**Setting the strain along [100] under uniaxial stress to reach a chosen uniaxial stress in Sr2RuSnO6 (C2/m)**

The aim is to find the strain along [100] under uniaxial stress that gives Sr2RuSnO6 (C2/m) a uniaxial stress of 0.684 GPa, to within 0.200 GPa. We run calculations with SevenNet-l3i5 in SevenNet to find it. Only the following settings are possible for the runs: -1, -0.5, +0.5 and +1 %.

The first run is at -0.5 %. It gives -0.764 GPa. The result was too low, so the setting had to change. From physics, more stretching needs more tensile stress. This points to +1 %, which gave 1.502 GPa.

From the last two runs, a straight line puts the target near +0.46 %. We use +0.5 %, which is nearest. This gives 0.745 GPa. This result is within the tolerance. The search took three runs in total.